# Tuning the band gap of Cs2PtH6 (Fm-3m) by pressure

The aim is to find the pressure that brings the band gap of Cs2PtH6 (Fm-3m) to 4.13 eV, to within 0.04 eV. Each run is a calculation with r2SCAN in the unnamed code. Calculations are available only at -2, -1, 0, 1.8, 4.2, 9, 18, 30, 45 and 60 GPa.

Starting at 0 GPa, the result is 4.24 eV. The value is too high, and a single run does not tell which direction to take, so a second run follows at 9 GPa, giving 3.73 eV. Drawing a straight line through the last two results puts the target near 1.9 GPa. The run is made at 1.8 GPa, the nearest available setting, and gives 4.13 eV. The result is within the tolerance, and with that the search is complete after three runs.